# Finding the biaxial strain in the (100) plane that gives Ba4NbInO8 (C2/m) a chosen density

Suppose we need the density of Ba4NbInO8 (C2/m) to be 6.09 g/cm³, to within 0.01 g/cm³. At which biaxial strain in the (100) plane does that happen? Calculations with r2SCAN in VASP 6.6.1 can tell us. Keep in mind that runs can only be done at the following settings: 0, +1, +2 and +3 %.

At 0 %, the first run comes out at 6.32 g/cm³. So far the value is too high. Since stretching a crystal usually lowers its density, the next setting should lie on the side this points to, so we try +1 %. It gives 6.25 g/cm³. Using a straight line through the two latest results, the estimate is about +3.3 %. The closest setting we can use is +3 %, and it yields 6.09 g/cm³. Since this lies within the tolerance, no further runs are needed.

All of the runs discussed so far are collected in the following table, from first to last.

\begin{tabular}{lr}
\hline
strain (\%) & density (g/cm³) \\
\hline
0 & 6.32 \\
1 & 6.25 \\
3 & 6.09 \\
\hline
\end{tabular}